We want to find, among 13 crystals that contain silicon, one with a minimum direct gap of 1.0 eV (within 0.2 eV). Each candidate is calculated in turn using PBE in GPAW 26.7.0.

Here is the formation energy for each candidate, taken from earlier calculations:

| candidate | formation energy (eV/atom) |
|---|---|
| Si3SnO8 (P3m1) | -2.26 |
| Ca6SiGeO2 (Imm2) | -1.50 |
| Si11Sn (Pmm2) | 0.05 |
| Ca3SiO5 (R3m) | -2.95 |
| Ca2TiSiO6 (P4/mmm) | -2.91 |
| Hf2SiPbO8 (P2) | -2.46 |
| HfTi2Si3C6 (P31m) | -0.11 |
| TiSi2O6 (C2) | -2.79 |
| Si4Ge5Sn (Imm2) | 0.05 |
| Si3GeO8 (Fmm2) | -2.37 |
| Si14GeSn (Amm2) | 0.04 |
| ScTaPd2Si2 (R3m) | -0.58 |
| Mg2SiSnN4 (I-4) | -0.69 |

Earlier results show that, for crystals that contain silicon, those with a higher formation energy mostly have a smaller minimum direct gap. The choice of candidates follows this. For the first calculation I took TiSi2O6. The result is 4.2 eV. The value is above the target. A crystal with a higher formation energy is needed, so I took Si14GeSn (formation energy of 0.04 eV/atom), and it gives 0.6 eV. The linear estimate from the last two results is a formation energy of roughly -0.27 eV/atom. HfTi2Si3C6, with -0.11 eV/atom, is the closest of those left, and its result is 1.1 eV. This crystal matches the target within tolerance, which ends the search.